The goal is a Fermi velocity of 8.13 ×10⁵ m/s for NbSi2 (I4/mmm), within 0.02 ×10⁵ m/s, by adjusting the shear strain between [100] and [001]. The runs below were done with HSE03 in VASP 6.6.1. All structures used here come from an earlier relaxation with r2SCAN. Only the following settings can be run: 0, +2.25, +4.5 and +6.75 %.

At +6.75 % the result is 7.82 ×10⁵ m/s. At an end of the range, the first value was too low. There is nothing further out to try, so the search steps inward to +4.5 %, where the value is 7.99 ×10⁵ m/s. A linear estimate based on the last two runs suggests +2.6 %. The closest setting is +2.25 %, and the calculation there gives 8.09 ×10⁵ m/s. That moved in the right direction but not far enough. Going further, to 0 %, gives 8.14 ×10⁵ m/s. That is within tolerance of the target, so the search stops here. For reference, interpolation between the runs puts exactly 8.13 ×10⁵ m/s at about +0.45 %.